### A crystal with a chosen formation energy from among crystals of space group R3

We seek, among 13 crystals of space group R3, a crystal with a formation energy of -3.16 eV/atom to within 0.10 eV/atom. Each candidate is calculated in turn with LDA, using SIESTA.

What is known in advance is the mean atomic mass of each candidate, set out below.

<table>
<tr><th>candidate</th><th>mean atomic mass (u)</th></tr>
<tr><td>Hg6TeSe5</td><td>143.8</td></tr>
<tr><td>Zn6TeSe5</td><td>76.2</td></tr>
<tr><td>InBP2</td><td>46.9</td></tr>
<tr><td>Cr2SiGeTe6</td><td>97.0</td></tr>
<tr><td>ZrHfTiS6</td><td>56.7</td></tr>
<tr><td>ZrHfTiTe6</td><td>120.4</td></tr>
<tr><td>TaBiH2S6</td><td>58.4</td></tr>
<tr><td>MgHf2ZnO6</td><td>54.3</td></tr>
<tr><td>ZrHfTiSe6</td><td>87.9</td></tr>
<tr><td>Li2TaNbO6</td><td>38.4</td></tr>
<tr><td>YSc2InO6</td><td>39.0</td></tr>
<tr><td>YAl3O6</td><td>26.6</td></tr>
<tr><td>VCr3Si4</td><td>39.9</td></tr>
</table>

Earlier results for crystals of space group R3 show that those with a higher mean atomic mass mostly have a higher formation energy as well, and this guides the choice among the candidates.

The search starts with YAl3O6, and the result is -3.56 eV/atom. The value is below the target, and the next candidate is therefore Li2TaNbO6, whose mean atomic mass of 38.4 u is higher. Its result is -3.13 eV/atom. This meets the target -3.16 eV/atom within the tolerance, and the search among the crystals concludes after two runs.